Which of 11 crystals that contain yttrium has a density of 9.30 g/cm³, within 0.20 g/cm³? I worked through them one at a time with SCAN calculations in VASP. For each candidate I already had the mean atomic mass, shown in this table.

| candidate | mean atomic mass (u) |
|---|---|
| YScAlInO6 (R3) | 37 |
| YRh2Si2 (I4/mmm) | 70 |
| YCo2Ge2 (I4/mmm) | 70 |
| Y2Pt2GeSn (P-4m2) | 127 |
| YAgO3 (P6_3cm) | 49 |
| YRuBi (half-Heusler) | 133 |
| LaYF6 (P2/m) | 43 |
| La2YScO6 (P3m1) | 51 |
| YAl2Si2 (P-3m1) | 40 |
| LuYO3 (R-3c) | 62 |
| YIn5N6 (P31m) | 62 |

For crystals that contain yttrium, earlier results show that those with a higher mean atomic mass mostly have a higher density, so I used that to guide the choice.

1. I started with YScAlInO6, which gives 5.26 g/cm³.
2. The value is too low, so YRuBi is tried next for its higher mean atomic mass of 133 u. It gives 9.21 g/cm³.

That matches 9.30 g/cm³, so this is the crystal I was after, found in two runs.